Using PBEsol in VASP 6.6.1, we work through 11 crystals of three elements, one at a time, in search of an effective hole mass of 0.761 mₑ within 0.080 mₑ. A relaxation with PBE provides the crystal structures used here. The following table shows the minimum direct gap of each candidate, taken from earlier calculations.

| candidate | structure | minimum direct gap (eV) |
|---|---|---|
| ScNbO4 | Cmmm | 2.13 |
| Al4AsP3 | Amm2 | 1.35 |
| Nb2PbO6 | R3 | 2.69 |
| In3I2Br | P-6m2 | 0.98 |
| MgZn2Se3 | Pmm2 | 1.39 |
| CdPbS2 | P3m1 | 1.79 |
| SiSnC2 | P6_3mc | 2.04 |
| AlBiSe3 | R3c | 1.08 |
| RbAg3O2 | P-3m1 | 1.38 |
| TlAu3S2 | C2/m | 0.72 |
| Sr4Sb2O | I4/mmm | 1.06 |

Earlier results for crystals of three elements show that those with a larger minimum direct gap mostly have a larger effective hole mass. This guides the choice of candidates.

We begin with Al4AsP3, which gives 0.298 mₑ.

We continue with CdPbS2, whose minimum direct gap is larger at 1.79 eV, because the last result is too low. This yields 0.765 mₑ.

This crystal is the one the search looks for, so it ends here.